# Tuning the Young's modulus of In4SbP3 (P-43m) by share of P replaced by As

This section searches for the share of P replaced by As that brings the Young's modulus of In4SbP3 (P-43m) to 64.8 GPa, within 0.5 GPa. All runs use PBEsol in VASP. Our runs are limited to the settings 0, 33.3, 66.7 and 100 %.

The search starts at 33.3 %, where the result is 67.0 GPa.
The value lies above the target. Since a single run does not tell us the direction, we try 66.7 % next and obtain 64.5 GPa.
This meets the target of 64.8 GPa within the tolerance, and the search finishes after two runs.